This memo records a search for the biaxial strain in the (0001) plane at which NbWCN (P3m1) has a mean nearest-neighbour distance of 2.2161 Å, within 0.0020 Å, using PBE in VASP 6.6.1. Only the settings -1.2, 0, +1.2 and +2.4 % can be run.

The first run, at 0 %, gives 2.1937 Å.

Value so far: too low. Known behaviour: stretching a crystal usually moves its atoms apart. Next setting: +2.4 %, result 2.2158 Å.

This is within tolerance of the target, and the search ends.